Density of Pd2Pt2Si3Ge (Pm) as a function of biaxial strain in the (001) plane

The runs below seek the biaxial strain in the (001) plane at which Pd2Pt2Si3Ge (Pm) has a density of 10.487 g/cm³, within 0.020 g/cm³. All of them were carried out with PET-OMAD-S in UPET 0.3.1. Because runs are possible only at -4.5, -3, -1.5 and 0 %, any setting outside this list lies beyond what the data set can address.

The first run, at -4.5 %, gives 10.891 g/cm³. The value so far was too high, and since stretching a crystal usually lowers its density, the search moved to -3 %, which gave 10.773 g/cm³. A straight line through the last two runs reaches the target at about +0.6 %. The nearest available setting is 0 %, and the run there gives 10.492 g/cm³. As this lies within the tolerance of the target, the search ended at this point.

Each run mentioned in this section appears in the table below, arranged in the order of execution.

```
strain (%)  density (g/cm³)
-4.5                 10.891
-3                   10.773
0                    10.492
```